### The pressure that gives WSnO5 (I4mm) a chosen lattice parameter a

For WSnO5 (I4mm), the lattice parameter a depends on pressure. The aim is a value of 5.281 Å, within 0.001 Å. The calculations are done with PBEsol in VASP. The settings at which a calculation may be performed are restricted to 0, 2, 4 and 8 GPa.

A first calculation at 2 GPa gives 5.289 Å.

So far the result was too high. It is known that pressure usually shortens the lattice parameters. That pointed to 8 GPa as the next setting. The run gave 5.272 Å.

A straight line through the last two runs reaches the target at about 4.8 GPa. The nearest available setting is 4 GPa. It gives 5.281 Å.

The search ends at 4 GPa. The value there is 5.281 Å, which meets the target.